The task is to find the thickness of a film with (100) faces at which ZrGe (Pnma) has a work function of 2.793 eV, within 0.004 eV. I use PBE in GPAW 26.7.0 for the calculations. You can choose among 3.5, 7.1, 10.6 and 14.2 Å, since these are the settings at which runs can be done.

At 14.2 Å, the first result is 2.783 eV. Too low on the first run, at a setting that cannot be pushed further: so the remaining candidates all lie on one side. The next run uses 10.6 Å and gives 2.784 eV.

The direction is right but the step was not large enough. I continue to 7.1 Å and obtain 2.794 eV. This is within the tolerance of the target, so I stop here after three runs.